On the biaxial strain in the (001) plane needed for a given minimum direct gap in CsBr (rock salt)

Which biaxial strain in the (001) plane gives CsBr (rock salt) a minimum direct gap of 4.496 eV, within 0.007 eV, is determined here by calculations with PBE+D4 in VASP. Runs could be performed at -4.5, -3, -1.5 and 0 % and at no other settings.

The search begins at -3 %, which gives 4.457 eV. This is too low, and one run does not show which way to go, so a second run is made at -1.5 %. It gives 4.407 eV. A straight line through the last two runs reaches the target at about -4.2 %. The nearest available setting is -4.5 %, which gives 4.500 eV. Since this is within the tolerance of the target value, the search was complete after three runs.